The aim is to find the biaxial strain in the (001) plane at which GaAlN2 (P4/mmm) reaches a strain normal to the plane of -1.0 %, to within 0.2 %. We use PBE+D3 calculations, run in VASP 6.6.1. Calculations are only available at the following settings: -2.4, -1.2, +1.2 and +2.4 %.

We start at +2.4 %, which gives -2.0 %. So far the result is too low. We know that a crystal that is stretched in a plane usually gets thinner across it, and that points the search toward +1.2 %. The run with +1.2 % gave -1.0 %. That is within the tolerance, so the search stops here.